Using PBE in VASP, we calculate the mean nearest-neighbour distance of 11 crystals of space group Fddd that contain oxygen one by one until a value of 1.936 Å, within 0.010 Å, turns up.

The table below gives the known mean atomic mass of every candidate.

```
candidate  mean atomic mass (u)
SiO2                      20.03
MgMn2O4                   28.31
Na2PtO3                   48.18
MgNi2O4                   29.38
Mn2CdO4                   40.90
Na2SeO4                   26.99
CaMn2O4                   30.56
Na2TeO4                   33.94
Mn2HgO4                   53.49
Ag2SO4                    44.54
Na2SO4                    20.29
```

For crystals of space group Fddd that contain oxygen, earlier results show that the mean nearest-neighbour distance is mostly larger where the mean atomic mass is higher. We let this guide the search.

For Na2SO4, the first crystal calculated, the mean nearest-neighbour distance is 1.745 Å. Because the result is too low, Na2TeO4 is calculated next. Its mean atomic mass of 33.94 u is higher, and it yields 1.991 Å. A linear estimate based on the last two results gives a mean atomic mass of about 30.89 u. The closest remaining candidate, CaMn2O4 with 30.56 u, gives 1.963 Å. The linear estimate from the last two results points to a mean atomic mass near 27.30 u. The nearest remaining crystal is Na2SeO4 (26.99 u), which gives 1.875 Å. From the last two results, a linear estimate places the target at a mean atomic mass of about 29.46 u. Among the candidates left, MgNi2O4 with 29.38 u is nearest. It gives 1.926 Å. This crystal meets the target, and the search ends after five runs.